## Finding the biaxial strain in the (010) plane that gives LiAgS (Cmcm) the wanted band gap

For LiAgS (Cmcm), I look for the biaxial strain in the (010) plane that brings the band gap to 2.14 eV, with a tolerance of 0.01 eV. Each run is an mBJ calculation in VASP 6.6.1. Before these calculations, I relaxed the crystal structures with LDA. I can only run the calculation at the following settings: -2, -1, 0, +1 and +2 %.

My first run is at +1 %. The result is 2.17 eV. The value so far is too high, but I do not yet know which way to go. A second run at 0 % gives 2.13 eV. This result lies within the tolerance of the target value, so no further run is needed. An interpolation between the runs suggests that exactly 2.14 eV corresponds to about +0.25 %.